## Crystals of space group R3c: matching a target band gap

Among 8 crystals of space group R3c, one with a band gap of 3.14 eV is sought. The tolerance is 0.10 eV. Candidates are calculated one after the other with G0W0@PBE in VASP 6.6.1. Relaxation of the structures was done first, with r2SCAN.

Each candidate's mean atomic mass is given in the following table.

| candidate | mean atomic mass (u) |
|---|---|
| AlInO3 | 37.96 |
| AlInS3 | 47.60 |
| GaInO3 | 46.51 |
| ZnGeO3 | 37.20 |
| ScAlO3 | 23.99 |
| TiRuO3 | 39.39 |
| LiNbO3 | 29.57 |
| AlGaS3 | 38.58 |

Earlier results for crystals of space group R3c show a trend. Those with a higher mean atomic mass mostly have a smaller band gap. This guides the choice. The rule applies only to crystals of space group R3c.

First candidate: LiNbO3. The calculation gives 5.10 eV. The result is above the target. So a crystal with a higher mean atomic mass comes next: AlInO3, at 37.96 u. It yields 4.11 eV. A straight line through the last two results puts the target at a mean atomic mass of about 46.18 u. Of the remaining candidates, GaInO3 comes nearest, at 46.51 u. It gives 3.09 eV. It matches the target of 3.14 eV. The search stops after three runs.